## Electron affinity of BaMoS4 (I4_1/a) as a function of thickness of a film with (001) faces

At which thickness of a film with (001) faces does the electron affinity of BaMoS4 (I4_1/a) come to 4.70 eV, within 0.02 eV? The question is addressed by calculations with PBEsol, carried out in GPAW with local orbitals. The crystal structures were relaxed beforehand with r2SCAN. Runs can be carried out at 4.1, 8.1, 12.2 and 16.2 Å, and at no other settings.

For the first run, at 8.1 Å, the value obtained is 4.52 eV.

The value is too low. Since one run alone does not indicate the direction, a second calculation follows at 12.2 Å, yielding 4.67 eV.

Although the last step went the right way, it fell short, so the next run is made further on at 16.2 Å. It yields 4.71 eV.

With 4.71 eV at 16.2 Å, the target of 4.70 eV is met, and three runs were needed.

The following table collects every run described in this article, arranged in the sequence in which it was performed.

```
thickness (Å)  electron affinity (eV)
8.1                              4.52
12.2                             4.67
16.2                             4.71
```